To find which of 11 films that contain scandium has an ionisation energy of 3.567 eV, within 0.100 eV, we run r2SCAN calculations in VASP 6.6.1 on one candidate at a time. All structures had first been relaxed with a separate method, PBE. We start from the band gap values of the candidates, which come from earlier calculations:

| candidate | crystal structure | film | band gap (eV) |
|---|---|---|---|
| Sc3Al2BN6(11-20) | – | 9 Å, B at the surface | 1.1 |
| YScN2(110) | P4/mmm | 21.3 Å | 0.4 |
| Sc2Al5Ga3N10(11-20) | – | 8 Å, Sc at the surface | 2.7 |
| Sc2Se3(010) | Pnma | 5.7 Å | 1.6 |
| Sc2GeTe2Se2(100) | Imm2 | 8.6 Å | 0.7 |
| ScInN2(11-20) | R-3m | 9.9 Å | 0.6 |
| Sc3Al2InN6(11-20) | – | 9 Å, In at the surface | 0.7 |
| Sc3Al2GaN6(11-20) | – | 9 Å, Ga at the surface | 1.2 |
| Sc2Al3GaN6(100) | C2/m | 13.6 Å | 1.1 |
| ScAlO3(100) | C2/m | 10.6 Å | 3.3 |
| ScAlN2(11-20) | – | 9 Å, Al at the surface | 1.4 |

Earlier results for films that contain scandium show that those with a larger band gap mostly have a higher ionisation energy. We use this to guide the choice. The calculation for ScAlO3(100), the first candidate, gives 7.676 eV. Since the value is too high, the next candidate has a smaller band gap: YScN2(110) with 0.4 eV, giving 3.353 eV. The last two results give a linear estimate of about 0.5 eV for the band gap. Of the remaining crystals, ScInN2(11-20), at 0.6 eV, is nearest, and it gives 4.397 eV. Here the search finds nothing. Going by the results and by the rule that guided the search, the band gap of the wanted crystal should lie between 0.4 eV and 0.6 eV. No untried candidate has a band gap in that range. Of all results, the one for YScN2(110) came closest, at 3.353 eV.